Searching films with (11-20) faces for a given surface energy

Using PET-OMAD-S in UPET 0.3.1, I calculate the surface energy of one candidate at a time until one of 12 films with (11-20) faces reaches 0.363 J/m², within 0.080 J/m².

Earlier calculations give the mean nearest-neighbour distance of each candidate, listed in the table below.

| candidate | crystal structure | film | mean nearest-neighbour distance (Å) |
|---|---|---|---|
| InP(11-20) | wurtzite | 8.4 Å | 2.52 |
| HfTiN2(11-20) | P-6m2 | 4.6 Å | 1.99 |
| In2AsP(11-20) | R3m | 6.4 Å | 2.56 |
| TaNbC2(11-20) | P-6m2 | 9.2 Å | 2.07 |
| Sn2SbBr(11-20) | P-6m2 | 6.4 Å | 2.92 |
| TiAl(11-20) | WC type | 7.2 Å | 2.73 |
| AlIn2SbAs2(11-20) | P3m1 | 6.5 Å | 2.58 |
| TiSi3C4(11-20) | P3m1 | 4.7 Å | 1.84 |
| PdTe2(11-20) | CdI2 type | 6.1 Å | 2.62 |
| Ga3Sb2As(11-20) | P3m1 | 6.4 Å | 2.54 |
| HgZnTe2(11-20) | R3m | 6.6 Å | 2.64 |
| Al4Sb3As(11-20) | R3m | 4.3 Å | 2.54 |

For films with (11-20) faces, earlier results suggest that the surface energy is mostly lower where the mean nearest-neighbour distance is larger. I let this guide the search.

I start with TiAl(11-20), whose surface energy comes out as 1.702 J/m². Too high, so the next candidate should have a larger mean nearest-neighbour distance. I pick Sn2SbBr(11-20), with 2.92 Å, which gives 0.414 J/m². This candidate is the one I wanted, found after two runs.